**Matching a target mean nearest-neighbour distance within a set of crystals that contain titanium**

The goal is a mean nearest-neighbour distance of 2.20 Å, within 0.02 Å, among 10 crystals that contain titanium. The candidates are calculated one by one with PET-MAD-S 1.6 in UPET. We already have the mean atomic mass for all candidates, and it is listed here.

| candidate | mean atomic mass (u) |
|---|---|
| HfTiC (R3m) | 79 |
| ScTiIr4 (F-43m) | 144 |
| HfTi5N6 (C2/m) | 42 |
| Ti2MoCN2 (P3m1) | 39 |
| Hf2TiNbN4 (Imma) | 69 |
| HfTiSi3Ge (C2) | 64 |
| TiNb3N4 (Pm-3m) | 48 |
| Ti3V2CN4 (R3m) | 31 |
| Ti2Al2RhIrRu2 (I4mm) | 81 |
| ZrTiS4 (Pc) | 45 |

To pick candidates, we rely on what earlier results for crystals that contain titanium show: those with a higher mean atomic mass mostly also have a larger mean nearest-neighbour distance. For Ti3V2CN4, the first candidate, the calculation yields 2.08 Å. Below target. The next choice is TiNb3N4, with a higher mean atomic mass of 48 u. Its result is 2.19 Å. Since the result agrees with the target value, 2.20 Å, within the tolerance, this is the crystal we wanted.